# On the share of Te replaced by Se required for a given lattice parameter a of ZrTe (NiAs type)

The aim is to find the share of Te replaced by Se at which the lattice parameter a of ZrTe (NiAs type) equals 3.513 Å, within a tolerance of 0.010 Å. The calculations use PBEsol in the unnamed code. The set of settings at which calculations were possible is limited to 0, 33.3, 50, 83.3 and 100 %.

The first calculation, at 33.3 %, gives 3.631 Å. Being too high, the first value calls for a second run, since the appropriate direction cannot be inferred from one result. At 50 %, the value is 3.593 Å.

The last two results, joined by a straight line, indicate a setting of about 85 %. The next run uses the closest available value, 83.3 %, and gives 3.513 Å. With this result inside the tolerance, the search is complete after three runs.

The complete sequence of runs is given in the table that follows, beginning with the earliest.

| share replaced (%) | a (Å) |
|---|---|
| 33.3 | 3.631 |
| 50 | 3.593 |
| 83.3 | 3.513 |